**Tuning the band gap of SiO2 (P3_221) through the pressure**

We ask at which pressure the band gap of SiO2 (P3_221) reaches 8.556 eV within 0.020 eV, and answer this with PBE0+D4 calculations in the unnamed plane-wave code. A relaxation with PBEsol provides the crystal structures used here. We compute this quantity only at 0, 1.5, 3 and 6 GPa.

The search begins at 0 GPa, which yields 8.412 eV.

Because the first run sits at an extreme setting and its value falls short of the target, every remaining candidate lies on one side. The next run uses 1.5 GPa and yields 8.546 eV. This result lies within the tolerance, and the search ends.